Which of the crystals that contain niobium has the wanted Young's modulus

Among 10 crystals that contain niobium, I looked for one with a Young's modulus of 298 GPa, within 10 GPa. I calculated the Young's modulus with PET-OMAD-S in UPET, one candidate at a time. The table below lists the formation energy of each candidate, taken from earlier calculations.

| candidate | formation energy (eV/atom) |
|---|---|
| Nb2VCN2 (P3m1) | −0.97 |
| NbMo2CN2 (P-6m2) | −0.74 |
| TiNbSi4 (Amm2) | −0.61 |
| Ta3Nb3Pb2 (R32) | 0.16 |
| Nb2WMo2 (R-3m) | −0.07 |
| Nb4Se3S (P-6m2) | −0.79 |
| NbZn2BiN4 (Pm) | −0.12 |
| Ti2NbMoSi4 (Pmm2) | −0.49 |
| TaNb (P4/mmm) | 0.00 |
| ZrHf4NbC2N4 (Amm2) | −1.56 |

The choice of candidates follows earlier results for crystals that contain niobium: there, those whose formation energy is higher mostly have a Young's modulus that is lower.

The search began with Nb4Se3S, which gave a Young's modulus of 177 GPa. The result was below the target, so the next run was ZrHf4NbC2N4, with its lower formation energy of −1.56 eV/atom. It gave 391 GPa. Too high. I picked Nb2VCN2 next, with a higher formation energy of −0.97 eV/atom, and obtained 291 GPa. With this result within the tolerance, the search is over after three runs, and this is the crystal I was after.